Among 14 crystals of two elements, I looked for one with a density of 5.7 g/cm³ within 0.2 g/cm³, calculating the density with PBE in the unnamed code for one candidate at a time. I list below the mean atomic mass of each candidate, which is known in advance.

| candidate | mean atomic mass (u) |
|---|---|
| WSe3 (P6/mmm) | 105.19 |
| Ag3Sn (Pmmn) | 110.58 |
| TaSi (rock salt) | 104.52 |
| La5Sb3 (P6_3/mcm) | 132.48 |
| SrC2 (I4/mmm) | 37.21 |
| Ge3Sb4 (P6_3/m) | 100.70 |
| AlAg (P2_13) | 67.43 |
| TiV (Cmmm) | 49.40 |
| Mo5Ge3 (P6_3/mcm) | 87.20 |
| NbSi2 (I4/mmm) | 49.69 |
| ZnS (wurtzite) | 48.72 |
| In4Ni (I4/mmm) | 103.59 |
| PdSe2 (Pbca) | 88.12 |
| TaSi2 (Fddd) | 79.04 |

For crystals of two elements, previous results indicate that the density is mostly higher when the mean atomic mass is higher. This guided my selection. I started the search with In4Ni, whose density came out as 7.6 g/cm³. The value exceeds the target. I therefore chose a candidate with a lower mean atomic mass, namely TaSi2 (79.04 u), and obtained 8.9 g/cm³. The calculation for TaSi2 departs from the rule of thumb, moving away from the target. Other factors besides the mean atomic mass evidently play a role. I proceeded with the search. Since the result is above the target, the next candidate was SrC2, with a lower mean atomic mass of 37.21 u. This gave 3.2 g/cm³. Drawing a straight line through the two most recent points, I expect the target at a mean atomic mass of roughly 55.56 u. I therefore calculated NbSi2, whose mean atomic mass of 49.69 u is the closest left, and obtained 5.6 g/cm³. This crystal is therefore the one I was looking for.